Question: at what biaxial strain in the (110) plane is the volume per atom of MgCdCo4O8 (F-43m) equal to 10.33 Å³, within 0.02 Å³? Method: CHGNet 0.3.0 calculations with the chgnet package. The choice is limited to -1.5, -0.75, 0, +0.75 and +1.5 %, the only settings at which runs can be made.

A first run at 0 % gives 10.46 Å³.
The current value is too high. Since stretching a crystal usually gives it more volume, we choose -1.5 %, and the result is 10.33 Å³.
This meets the target within the tolerance, and the search ends.